Aim: among 13 crystals that contain titanium, find one with a formation energy of -0.571 eV/atom, within 0.100 eV/atom. Candidates are calculated one by one with MACE-MPA-0 in MACE 0.3.16.

Mean nearest-neighbour distance of each candidate, from earlier calculations:

```
candidate    structure  mean nearest-neighbour distance (Å)
Zr2TiGeO8         C2/m                                 1.97
TiNbNO3           P2_1                                 1.98
Hf3Ti           P4/mmm                                 3.04
YTiTa2O8            C2                                 1.98
Lu2Ti2O7         Fd-3m                                 2.02
KTi2BiSe6       P4/mmm                                 2.70
TiVSi4            Amm2                                 2.46
Mg4TiSiO8        F-43m                                 1.85
TiTa2Co9           R3m                                 2.50
Ti6AlSnC2        Fm-3m                                 2.27
TiTaNb2Ru4        Amm2                                 2.68
TiAlCoNi          P4mm                                 2.51
Sr3ZrHfTiO9       Amm2                                 2.14
```

Among crystals that contain titanium, those with a larger mean nearest-neighbour distance have mostly had a higher formation energy in earlier results. The choice follows this trend.

First candidate: TiNbNO3, with a formation energy of -2.411 eV/atom.

A larger mean nearest-neighbour distance should raise the result. Candidate TiVSi4 (2.46 Å) gives -0.437 eV/atom.

A smaller mean nearest-neighbour distance should lower the result. Candidate Ti6AlSnC2 (2.27 Å) gives -0.633 eV/atom.

This crystal is the one sought. Search complete.